The aim is to find which of 10 crystals of space group I4mm that contain copper has a density of 8.16 g/cm³, within 0.20 g/cm³. The density is calculated for one candidate at a time with PBE in VASP.

For each candidate, the mean atomic mass is available in advance:

| candidate | mean atomic mass (u) |
|---|---|
| Cu6PbO5 | 55.7 |
| AlIn3Ni2Cu2 | 77.0 |
| InCuSn | 99.0 |
| CuPt2Mo2 | 129.1 |
| TiCu4W3 | 106.7 |
| Ti2CoCu3W2 | 89.1 |
| Ti2Cu3RuW2 | 94.4 |
| TiCuPbO4 | 54.7 |
| BaCu2PBr | 75.1 |
| AlCoCu | 49.8 |

In earlier results for crystals of space group I4mm that contain copper, the mean atomic mass and the density mostly rise together: a higher mean atomic mass comes with a higher density. This is used to select candidates.

Ti2Cu3RuW2 is calculated first and gives 10.80 g/cm³. The result is too high, so the next candidate has a lower mean atomic mass: BaCu2PBr, at 75.1 u. It gives 5.02 g/cm³. Joining the two most recent results by a straight line indicates a mean atomic mass of about 85.6 u. Among those left, Ti2CoCu3W2 (89.1 u) lies nearest and gives 10.58 g/cm³. Fitting a straight line to the last two points gives a target mean atomic mass near 83.0 u. AlIn3Ni2Cu2, with 77.0 u, is the nearest candidate left and gives 8.20 g/cm³. This crystal is the one that was looked for, and the search ends here.